### Finding a target band gap among crystals that contain nitrogen

The question was which of 9 crystals that contain nitrogen had a band gap of 2.374 eV, within 0.090 eV. We calculated the band gap one candidate at a time, with PBE in SIESTA 5.4.2. We did not relax the structures here. That had been done earlier with rev-vdW-DF2.

We already had the mean atomic mass of all candidates. Here it is.

| candidate | structure | mean atomic mass (u) |
|---|---|---|
| AlB5N6 | Amm2 | 13.8 |
| CoC2S2N2 | C2/m | 25.0 |
| InB7N8 | Amm2 | 18.9 |
| AlB2N3 | Fmm2 | 15.1 |
| BN | P6_3/mmc | 12.4 |
| Al4In2SbN5 | P3m1 | 44.1 |
| BaInH2N | P-6m2 | 53.6 |
| CaInH2N | P-6m2 | 34.2 |
| FeBN2 | P-6m2 | 23.7 |

We relied on a trend seen in crystals that contain nitrogen. Where the mean atomic mass was higher, the band gap was mostly smaller. The next candidate was picked on that basis.

The first candidate was FeBN2. Its band gap came out as 0.000 eV. This was too low. We picked BN, with a lower mean atomic mass of 12.4 u. The result was 3.473 eV. From the last two results, a straight line pointed to a mean atomic mass near 16.0 u. We took AlB2N3, whose mean atomic mass was 15.1 u. It gave 2.272 eV. Fitting a straight line to the last two results gave a mean atomic mass of about 14.9 u. The next run was on AlB5N6, with 13.8 u. The value was 2.336 eV. This was the one. It met the target of 2.374 eV, and the search ended after four runs.